Which biaxial strain in the (0001) plane gives CoNiMo2P2 (P-62m) an in-plane stress of -4.821 GPa, to a tolerance of 0.400 GPa? Runs with PBE in VASP 6.6.1 settle the question. Calculations are available at the following settings only: -1, -0.5, +0.5 and +1 %.

A first run at +0.5 % gives 2.126 GPa. Given that more stretching needs more tensile stress, a value that is too high points towards -0.5 %. The run at that setting gives -2.250 GPa.

A linear estimate from the last two results places the target near -1.09 %. The closest setting that can be used is -1 %, which yields -4.638 GPa. This falls within the tolerance of the target, so the search ends.